## Which of the crystals that contain gallium has the band gap we need

I went looking among 10 crystals that contain gallium for one with a band gap of 3.1 eV (tolerance 0.1 eV), running SIESTA 5.4.2 with PBEsol on one candidate after another.

The table below lists the formation energy of each candidate, which I took from earlier calculations.

```
candidate	formation energy (eV/atom)
VGaC2 (P6_3mc)	0.440
Ga6P5N (C222)	-0.372
Al2GaAsP2 (I-4m2)	-0.465
Sr2TaGaO6 (P4/mcc)	-2.970
Sc3GaIn3N7 (R3m)	-1.057
Li2AlGa2As (P3m1)	-0.268
Ga3InN4 (Cm)	-0.547
Li4GaIn2Sb (R-3m)	-0.339
GaAg3Pd3Sb (R3m)	-0.131
Al2Ga4SbP5 (Pm)	-0.339
```

For crystals that contain gallium, previous results suggest that a higher formation energy tends to mean a smaller band gap, and I picked candidates accordingly.

1. The first candidate was Sc3GaIn3N7. Its band gap is 0.6 eV.
2. Too low. Next I took Sr2TaGaO6, whose formation energy is lower (-2.970 eV/atom), and got 3.2 eV.

That makes this the crystal I was after, matching 3.1 eV closely enough.